Search for a given maximum gap near the Fermi level among thallium-doped crystals

Among 8 thallium-doped crystals, one with a maximum gap near the Fermi level of 3.800 eV, within 0.100 eV, was sought. Candidates were calculated one after another with HSE06, using the unnamed plane-wave code.

Earlier calculations had given the distance to the site's neighbours for each candidate, listed in the table below.

```
candidate   crystal structure                             defect  mean distance to neighbours (Å)
Al4C3                    R-3m         Tl-doped, cell of 49 atoms                             2.08
ScSiSe3                     –  Tl-doped, sheet, cell of 40 atoms                             2.63
In3AgP2Se2              P-4m2         Tl-doped, cell of 32 atoms                             2.60
InBiO3                    R3c         Tl-doped, cell of 40 atoms                             2.27
InAg2BSe4                 I-4         Tl-doped, cell of 32 atoms                             2.67
InCuSe2                 I-42d         Tl-doped, cell of 32 atoms                             2.67
AlAgO2               P6_3/mmc         Tl-doped, cell of 32 atoms                             2.16
SiN2                     Pa-3         Tl-doped, cell of 48 atoms                             2.14
```

In earlier results for thallium-doped crystals, those with a larger distance to the site's neighbours tended to have a smaller maximum gap near the Fermi level. Candidates were chosen with this in mind.

1. Tl-doped In3AgP2Se2 was calculated first. Its maximum gap near the Fermi level was 0.837 eV.
2. To raise the value, Tl-doped SiN2 was calculated next, its distance to the site's neighbours being 2.14 Å and thus smaller. The result was 5.432 eV.
3. Taking a linear estimate through the two latest results, the target corresponded to a distance to the site's neighbours of about 2.30 Å. Tl-doped InBiO3 came nearest with 2.27 Å and gave 3.847 eV.

As this crystal met the target of 3.800 eV, it was taken as the result of the search.